For ZnTe (wurtzite), the minimum optical phonon frequency depends on the biaxial strain in the (0001) plane. The search seeks a minimum optical phonon frequency of 44 cm⁻¹, within 1 cm⁻¹. The calculations use VASP 6.6.1 with PBEsol. Calculations are available only at -3.6, -2.4, -1.2 and 0 %.

The search starts at -1.2 %. This gives 41 cm⁻¹.

This is too low. One run does not show which way to go. A second run is made at -2.4 %. It gives 36 cm⁻¹.

A linear estimate from the last two runs puts the target near -0.5 %. The closest setting is 0 %, which gives 44 cm⁻¹.

This is within the tolerance, and the search ended.

The table below lists all runs described above, in the order in which they were made.

| strain (%) | min. optical phonon at Γ (cm⁻¹) |
|---|---|
| -1.2 | 41 |
| -2.4 | 36 |
| 0 | 44 |